For Co3Pd (Imm2), the strain along [100] under uniaxial stress was sought at which the volume per atom equals 11.503 Å³, within 0.008 Å³. The answer was obtained from PBEsol calculations in VASP 6.6.1. Runs can only be carried out at the following settings: -3, -2, -1 and 0 %.

The first run, at 0 %, gave 11.557 Å³. The run so far gave a value that is too high, and stretching a crystal usually gives it more volume. This points towards -2 %, which was run next and gave 11.456 Å³. A straight line through the last two results gives about -1.1 % for the target. The nearest available setting is -1 %, which gave 11.507 Å³. This lies within the tolerance, and the search was stopped after three runs.

All runs described above are listed below in the order in which they were made.

```
strain (%)	volume per atom (Å³)
0	11.557
-2	11.456
-1	11.507
```